Searching among crystals that contain antimony for a given Debye temperature

Calculations with PBE in the unnamed plane-wave code are used to search 8 crystals that contain antimony for one whose Debye temperature comes to 538.2 K, allowing a deviation of 10.0 K, with one candidate calculated at a time. For each of the candidates, the volume per atom is known from previous calculations, as summarised in the table that follows.

| candidate | volume per atom (Å³) |
|---|---|
| Ba2GaSbO6 (P4/mmm) | 13.756 |
| ScPb2SbO6 (P4/mmm) | 13.784 |
| Al3GaSbAs2P (Cm) | 24.370 |
| B6Sb (R-3m) | 10.391 |
| GaIn2Sb2As (P3m1) | 32.055 |
| Ga6SbAs2P3 (C2) | 23.160 |
| InBSb2 (R3m) | 26.754 |
| Al2In4SbAs3P2 (P1) | 27.270 |

Previous results for crystals that contain antimony suggest an opposing trend: where the volume per atom is larger, the Debye temperature is mostly lower, and the search draws on this.

1. The search begins with Al3GaSbAs2P, whose Debye temperature comes out as 357.8 K.
2. The result lies below the target, so the next candidate should have a smaller volume per atom. This is ScPb2SbO6, whose volume per atom is 13.784 Å³, and it yields 426.3 K.
3. This falls short of the target, and the search therefore turns to a crystal with a smaller volume per atom, namely B6Sb (10.391 Å³). Its result is 848.1 K.
4. A linear estimate based on the last two results suggests a volume per atom of about 12.884 Å³. Of the remaining crystals, Ba2GaSbO6 (13.756 Å³) lies nearest to this, and its result is 486.2 K.

After four runs, the search ends without a match. Taken together with the rule that guided the selection, the results so far place the wanted crystal at a volume per atom between 10.391 Å³ and 13.756 Å³, yet none of the candidates still untried falls within that interval. The closest result obtained was that of Ba2GaSbO6, at 486.2 K.